The number of layers at which the minimum direct gap of As (Cmce) reaches 0.225 eV, within 0.040 eV, is sought. It is determined by calculations with r2SCAN+D3(BJ) in VASP 6.6.1. No settings other than 1, 2, 3 and 5 layers are available for runs.

The initial run is carried out at 2 layers and gives 0.613 eV. This is too high. Since one run does not show which direction to take, a second run is made at 3 layers, giving 0.414 eV. The change was in the right direction but too small. A run further on, at 5 layers, gives 0.243 eV. The target of 0.225 eV is thus reached within the tolerance, and the search ends here.